Suppose we want the bulk modulus of HfC (rock salt) to be 228.4 GPa, within 2.0 GPa. At which share of C replaced by N does this happen? We find out through calculations with PET-OMAD-S, run in UPET 0.3.1. Only 0, 25, 50, 75 and 100 % are available as settings for the runs, and any answer must be chosen from among them.

At 75 %, the starting point of the search, the result is 260.2 GPa. So far the result is too high. With only one point we do not know which way the setting should move, so a second run at 25 % follows, giving 240.4 GPa. The last step went in the right direction but not far enough, so we continue further to 0 %. This gives 227.2 GPa. This is close enough to 228.4 GPa to count as a match, so no further runs are needed. In total we made three runs.